The task: among 9 crystals that contain phosphorus, find a crystal with an elastic constant C44 of 50.97 GPa, within 1.00 GPa. VASP 6.6.1 with PBEsol calculates one candidate after another.

Earlier calculations give the mean nearest-neighbour distance of each candidate, as the following table lists.

| candidate | structure | mean nearest-neighbour distance (Å) |
|---|---|---|
| Al2InPN2 | P3m1 | 2.0459 |
| CsCdP | P4/nmm | 2.9744 |
| In3SbPN | P3m1 | 2.3977 |
| In6SbAs2P3 | P-4m2 | 2.5988 |
| Ga5As2P3 | R3m | 2.3759 |
| Cu3PSe4 | P-43m | 2.3533 |
| Al4P3N | R3m | 2.1865 |
| AlP | Pa-3 | 2.3302 |
| In4AsP3 | I-42m | 2.5567 |

Earlier results for crystals that contain phosphorus guide the search. In these crystals, the elastic constant C44 is mostly lower when the mean nearest-neighbour distance is larger.

1. For In6SbAs2P3, the first candidate, the calculated elastic constant C44 is 35.35 GPa.
2. Too low, so we pick a crystal with a smaller mean nearest-neighbour distance, namely AlP at 2.3302 Å. It yields 51.43 GPa.

That matches the target of 50.97 GPa, and the search stops after two runs.